The biaxial strain in the (100) plane required for AlCuSe2 (I-42d) to have a volume per atom of 22.53 Å³, within a tolerance of 0.03 Å³, is found through a series of SevenNet-0 calculations in SevenNet 0.13.0. Runs can be carried out at -2, -1, 0, +1 and +2 %, and at no other setting.

The search begins at +1 %, where the result is 22.39 Å³. It is known that stretching a crystal usually gives it more volume. As the result so far is too low, the search moves to +2 %, where the value is 22.52 Å³. The result therefore matches the target of 22.53 Å³ within the tolerance, and no further runs are needed.